**Finding the biaxial strain in the (0001) plane that gives Li2TaNbO6 (R-3) a target volume per atom**

We look for the biaxial strain in the (0001) plane at which Li2TaNbO6 (R-3) has a volume per atom of 10.67 Å³, within 0.02 Å³, and run PBEsol calculations in Quantum ESPRESSO 7.5 to find it. The data set contains runs at -0.8, 0, +0.8 and +1.6 % only.

At 0 %, the first calculation yields 10.55 Å³. So far the result is too low. Because stretching a crystal usually gives it more volume, the next run uses +0.8 % and obtains 10.66 Å³. With this result inside the tolerance, the search is complete.